We sought, among 14 crystals of space group Cmc2_1, a crystal with a mean nearest-neighbour distance of 1.8985 Å to within 0.0300 Å. Candidates were calculated one after another with PBEsol using VASP 6.6.1. The mean atomic mass of each candidate is already known and is listed below.

```
candidate,mean atomic mass (u)
Al2GaN3,27.6
La2Hf2O7,67.9
Mg2CdS3,42.9
Ag5BiS4,87.7
Mg2CdSeS2,50.7
AlGa2N3,34.7
MnTe,91.3
Al4CO4,20.4
B3SbP2,36.0
Cs2S3,72.4
Li2GeO3,22.4
RbKS3,44.1
Mg3Ti2O7,23.4
Zn3TeS2,64.6
```

Among crystals of space group Cmc2_1, a higher mean atomic mass has mostly been found together with a larger mean nearest-neighbour distance in earlier results, and the selection of candidates was guided accordingly.

The search started with Li2GeO3, whose mean nearest-neighbour distance comes out as 1.8090 Å. With the value below the target, the search moved to Al2GaN3, a crystal with a higher mean atomic mass (27.6 u), which gives 1.8988 Å. As this value matches the target within the tolerance, the search ends with this crystal, after two runs in total.